Pressure required for a target volume per atom in Li2O (antifluorite)

Li2O (antifluorite): the pressure is sought at which the volume per atom equals 8.060 Å³ within 0.030 Å³. Runs use PBEsol in ABINIT 10.8.3. Runs are available only at 0, 2, 4 and 8 GPa.

Starting at 2 GPa, the calculation gives 7.876 Å³.

Current result: too low. Because pressure lowers the volume per atom, the search moves to 0 GPa. Result: 8.055 Å³. The target is 8.060 Å³, and this result is within tolerance. The search ends after two runs.